Shear strain between [1-100] and [0001] as a control parameter for the mean nearest-neighbour distance of YSc3InN5 (R3m)

Calculations at the PET-OMat-S level with UPET 0.3.1 were used to find the shear strain between [1-100] and [0001] for which the mean nearest-neighbour distance of YSc3InN5 (R3m) equals 2.2805 Å to within 0.0020 Å. Only the settings 0, +0.75, +1.5 and +2.25 % could be sampled in the calculations.

A value of 2.3012 Å resulted from the initial run at 0 %.

The first run sat at the edge of the available settings and exceeded the target. The search therefore moved inward to +1.5 %, where the result was 2.2852 Å.

A straight line through the last two runs reaches the target at about +1.94 %. The nearest available setting, +2.25 %, gave 2.2772 Å.

The target of 2.2805 Å falls between the results obtained with +1.5 % and +2.25 %, which are neighbouring settings, yet neither result lies within the tolerance. The nearer value, 2.2772 Å, corresponds to +2.25 %. An estimate of approximately +1.94 % is obtained by linear interpolation.